Pressure as a means to set the volume per atom of ScS (rock salt)

The question is at which pressure the volume per atom of ScS (rock salt) reaches 17.29 Å³, within 0.05 Å³. Calculations with MACE-MPA-0 in MACE answer it. The available runs are limited to 0, 2, 4 and 8 GPa.

The search starts at 0 GPa. This gives 17.61 Å³.

So far the value is too high. It is known that pressure lowers the volume per atom. The search therefore moves to 2 GPa, which gives 17.30 Å³. That is within the tolerance, so no further run is needed.